At which biaxial strain in the (001) plane does the volume per atom of PbTe (rock salt) come to 34.75 Å³, within 0.10 Å³? We answer this with PBEsol runs in VASP. The setup allows runs at -2, -1, 0, +1 and +2 % and at no other settings.

At 0 % the calculation returns 33.44 Å³. The value so far is too low. Since stretching a crystal usually gives it more volume, the next run moves to +2 %, which gives 34.74 Å³. That is within the tolerance. The search takes two runs in total.